### On the biaxial strain in the (001) plane required for a prescribed mean nearest-neighbour distance of In4SbAs3 (Amm2)

This study seeks the biaxial strain in the (001) plane that brings the mean nearest-neighbour distance of In4SbAs3 (Amm2) to 2.6864 Å, within 0.0020 Å, by means of PBE calculations with GPAW. In the present work, only the settings -4.5, -3, -1.5 and 0 % were accessible to calculation.

At 0 %, the first result is 2.6975 Å. The current value is too high. As stretching a crystal usually moves its atoms apart, the appropriate next setting is -1.5 %, for which the calculation returned 2.6855 Å. The value thus meets the target of 2.6864 Å within the stated tolerance, and the search ends here after two runs.